We have 11 crystals of space group R3m that contain oxygen and want one with a density of 7.8 g/cm³, give or take 0.1 g/cm³. The density is obtained from LDA calculations in GPAW, for one candidate after another. As a guide, the following table lists the mean atomic mass of each candidate, which is known beforehand.

| candidate | mean atomic mass (u) |
|---|---|
| HfSnO3 | 69 |
| HfGeO3 | 60 |
| BaCaPt3O8 | 69 |
| LiAlO2 | 16 |
| CeZrS2O2 | 55 |
| ScGaO3 | 33 |
| Ga2O3 | 37 |
| SrHfO3 | 63 |
| ZrTiPb2O6 | 65 |
| ZnCdO2 | 52 |
| CdCu2O4 | 43 |

Earlier results for crystals of space group R3m that contain oxygen show that those with a higher mean atomic mass mostly have a higher density. This guides the choice of the next candidate. We calculate BaCaPt3O8 first and obtain 8.3 g/cm³. To bring the value down, we pick ZrTiPb2O6, whose mean atomic mass of 65 u is lower. This yields 8.4 g/cm³. Here the rule of thumb fails, since ZrTiPb2O6 moves the result away from the target. We bear in mind that the mean atomic mass is not all that counts and continue. To bring the value down, we pick HfGeO3, whose mean atomic mass of 60 u is lower. This yields 7.3 g/cm³. A straight line through the last two results puts the target at a mean atomic mass of about 62 u. Of the candidates left, SrHfO3 comes nearest (63 u), and it gives 7.7 g/cm³. This result is within the tolerance of the target value, so the search stops, having needed four runs.